Calculations with PBE in VASP 6.6.1 determine at which pressure the minimum direct gap of Cs2Ge2I3Br3 (Pmmm) reaches 0.375 eV, to within 0.010 eV. Only the settings 0, 0.5, 1 and 1.5 GPa can be computed.

The first run, at 0 GPa, gives 0.550 eV. Starting from an end of the range gave a value that was too high. All remaining settings lie on one side, and 0.5 GPa is next. The result is 0.461 eV. Drawing a straight line through the last two points puts the target near 0.98 GPa. At 1 GPa, the nearest available setting, the value is 0.376 eV. This is within the tolerance, so the search ends.